Among 14 point defects in crystals that contain germanium, one with a maximum gap near the Fermi level of 0.79 eV, within 0.10 eV, is sought. The maximum gap near the Fermi level is calculated for one candidate at a time at the PBEsol level with Quantum ESPRESSO. The following table lists the candidates together with their distance to the site's neighbours, taken from earlier calculations.

| candidate | crystal structure | defect | mean distance to neighbours (Å) |
|---|---|---|---|
| MgGeO3 | Cm | 25% Cu | 2.1310 |
| HfGe3O8 | Cmmm | 6.25% N | 1.9658 |
| Si4GeC5 | P3m1 | Al-doped, cell of 40 atoms | 1.9712 |
| SiGe5N8 | Pm | 10% Al | 1.8568 |
| SiGeO4 | Cmmm | Ga-doped, +1% biaxial strain in the (001) plane, cell of 24 atoms | 1.9405 |
| Si5Ge | P2/m | As-doped, cell of 24 atoms | 2.4496 |
| Si3Ge3N8 | P-6 | 6.25% C | 1.8470 |
| GeO2 | P4_2/mnm | In-doped, cell of 24 atoms | 2.0768 |
| Ti3GeO8 | P2/m | 12.5% H | 2.0504 |
| Si3GeO8 | Cmmm | 8.33% Sb | 2.0338 |
| Hf3Ge3N8 | R3 | C-doped, cell of 28 atoms | 2.0186 |
| Si5GeN8 | I-4 | 12.5% S | 2.1824 |
| Si2GeO6 | C2 | 12.5% B | 1.4683 |
| Ge2SiN4 | I-42d | 12.5% In | 2.0731 |

In previous results for point defects in crystals that contain germanium, the distance to the site's neighbours and the maximum gap near the Fermi level tend to move in opposite directions, so a larger distance to the site's neighbours is taken to indicate a smaller maximum gap near the Fermi level when candidates are selected. A value of 1.13 eV is obtained for Al-doped Si4GeC5, the first candidate. The result lies above the target, and the next candidate is therefore Si3GeO8 with 8.33% Sb, whose distance to the site's neighbours is larger at 2.0338 Å. A value of 2.58 eV is obtained. This result for Si3GeO8 with 8.33% Sb runs counter to the rule of thumb, so the distance to the site's neighbours cannot be the sole determining factor. The search continues with the remaining candidates. A larger distance to the site's neighbours is sought next because the value is too high, and As-doped Si5Ge, with a distance to the site's neighbours of 2.4496 Å, gives 0.25 eV. The result lies below the target, and the next candidate is therefore Si5GeN8 with 12.5% S, whose distance to the site's neighbours is smaller at 2.1824 Å. A value of 0.86 eV is obtained. The target of 0.79 eV is thus met by this crystal, and no further candidates were examined.